This section finds, by PBE+D3(BJ) calculations in GPAW, the biaxial strain in the (0001) plane at which the strain normal to the plane of W2Mo2SeS7 (P3m1) comes within 0.1 % of -0.7 %. Calculations are available only at -2, -1, +1 and +2 %.

The first run, at -2 %, gives 0.7 %. It is known that a crystal that is stretched in a plane usually gets thinner across it. As the value so far is too high, the search continued with -1 %. The result was 0.3 %. The value moved toward the target without reaching it, so the setting is taken further, to +2 %. Result: -0.7 %. This meets the target within the tolerance. No further runs were made.